# Which of the crystals that contain antimony has the effective hole mass we want

Among 8 crystals that contain antimony, we want the one that reaches an effective hole mass of 0.25 mₑ, within 0.02 mₑ. We compute the effective hole mass with PBE+D4 in CP2K, one crystal after another. We don't relax the structures in these runs. That step uses PBE, a different method, and happens first.

The table below collects the minimum direct gap of each candidate, as earlier calculations give it.

| candidate | structure | minimum direct gap (eV) |
|---|---|---|
| Au2BiSbSe4 | Cc | 0.981 |
| Al6SbAsP4 | Cm | 0.801 |
| Al2InSb3 | P3m1 | 0.489 |
| B4SbAs2P | Pmm2 | 0.830 |
| Au2BiSbS4 | Cc | 1.591 |
| Al4SbAsP2 | Cm | 0.973 |
| Al4SbAs2P | Pmm2 | 0.835 |
| Al5Sb2As3 | Imm2 | 0.844 |

Earlier results for crystals that contain antimony show that those with a larger minimum direct gap mostly have a larger effective hole mass. We use that to pick which candidate to try. We begin with Al5Sb2As3 and get 0.32 mₑ. That is too high, so we pick a crystal with a smaller minimum direct gap: B4SbAs2P, at 0.830 eV, which gives 0.26 mₑ. We hit the target with B4SbAs2P, at 0.26 mₑ, after two runs.